Determination of the strain along [010] under uniaxial stress at which PdPtSi2 (Pmn2_1) attains a target mean nearest-neighbour distance

Calculations with PBE in VASP 6.6.1 were used to find the strain along [010] under uniaxial stress that brings the mean nearest-neighbour distance of PdPtSi2 (Pmn2_1) to 2.4468 Å within 0.0006 Å. Calculations are available only at -1, 0, +1 and +2 %.

The initial calculation at +1 % yields 2.4518 Å. The value obtained so far is too high, and stretching a crystal usually moves its atoms apart. The search therefore moved to 0 %, where the result is 2.4468 Å. This value lies within the tolerance of the target, and the search stops here.